For TiAlRu (Amm2), we look for the strain along [001] under uniaxial stress that brings the uniaxial stress to 4.3 GPa, within 0.5 GPa. Each setting is calculated with PET-OMAD-S, using UPET 0.3.1. Only the following settings can be run: -3, -1.5, +1.5 and +3 %.

Starting at +1.5 %, the value comes out as 2.9 GPa.

The value so far is too low. Since more stretching needs more tensile stress, the next setting should lie on the side that corrects this, so the next run uses +3 %. It gives 5.5 GPa.

Since +1.5 % and +3 % are adjacent settings and the target 4.3 GPa lies between their results, the search cannot go further. Neither result is within the tolerance. The closer is +3 %, giving 5.5 GPa. A linear estimate between the two places the target at roughly +2.3 %.